A search of crystals that contain tantalum for a given density of states near the Fermi level

Which of the 11 crystals that contain tantalum has a density of states near the Fermi level of 1.42 states/eV per atom? A result within 0.04 states/eV per atom is accepted, and the density of states near the Fermi level is obtained for each candidate separately from PBEsol calculations in VASP 6.6.1. For each candidate, the mean nearest-neighbour distance has been calculated previously. These values are collected in the table.

| candidate | structure | mean nearest-neighbour distance (Å) |
|---|---|---|
| TaMoSi | Fmmm | 2.55 |
| TaGaPt2 | Heusler | 2.74 |
| TiTa2Cr2C5 | I4/mmm | 2.07 |
| TaNbSe8 | P422 | 2.56 |
| HfTa2N3 | P-3m1 | 2.20 |
| TaCo4Ir2W | Amm2 | 2.54 |
| Ta2NbN3 | P-6 | 2.07 |
| TiTaC2 | Pmmn | 2.17 |
| Ta6InSn | Pm-3 | 2.71 |
| Ti3Ta2 | P3m1 | 2.86 |
| TaMoN2 | P-3m1 | 2.19 |

Earlier results for crystals that contain tantalum show a tendency for a larger mean nearest-neighbour distance to go with a higher density of states near the Fermi level, and this tendency guides the search.

The first candidate is TaNbSe8, and its density of states near the Fermi level is found to be 0.26 states/eV per atom. Since the result falls short of the target, the next candidate should have a larger mean nearest-neighbour distance. Ti3Ta2 is chosen (2.86 Å), and 1.42 states/eV per atom is obtained. This crystal is therefore the one sought, and the search is ended.